Using tblite with GFN1-xTB, candidates from 11 crystals of space group Cm that contain phosphorus are calculated one by one until one has a maximum zone-centre phonon frequency without LO shift of 392 cm⁻¹ within 3 cm⁻¹.

Each candidate's bulk modulus, known from earlier calculations, is shown in the table.

| candidate | bulk modulus (GPa) |
|---|---|
| B3AsP2 | 159 |
| Ga8SbP7 | 66 |
| Ga4InAs2P3 | 67 |
| Ga4SbAs2P | 59 |
| In5As3P2 | 58 |
| Al7As3P4 | 69 |
| Al7InAs3P5 | 66 |
| In5As4P | 55 |
| Al7AsP6 | 70 |
| Al4As3P | 68 |
| In7AsP6 | 66 |

Earlier results for crystals of space group Cm that contain phosphorus show that those with a higher bulk modulus mostly have a higher maximum zone-centre phonon frequency without LO shift. This guides the choice.

For In5As3P2, the first candidate, the maximum zone-centre phonon frequency without LO shift is 338 cm⁻¹. With the value too low, Al7AsP6 is tried next for its higher bulk modulus of 70 GPa. Result: 403 cm⁻¹. Drawing a straight line through the last two points suggests a bulk modulus of roughly 68 GPa, so Al4As3P (68 GPa) is next. It gives 393 cm⁻¹. This is the crystal that was looked for. It meets 392 cm⁻¹, and the search needed three runs.